Target: a band gap of 3.165 eV for Mg3Zn2O5 (R-3m), within 0.010 eV. Calculations with r2SCAN+rVV10 in the unnamed code search over pressure. Runs can be made at 0, 2, 4 and 8 GPa and at no other settings.

Run one: 0 GPa, with 3.141 eV. The first run used the extreme setting and gave a value that is too low, so only settings on one side remain. The next is 2 GPa, which gives 3.206 eV. The target of 3.165 eV lies between the results for 0 GPa and 2 GPa, the two neighbouring settings, and is matched by neither within tolerance, so no setting is found. 0 GPa is closest, with 3.141 eV. A linear estimate between them gives about 0.7 GPa.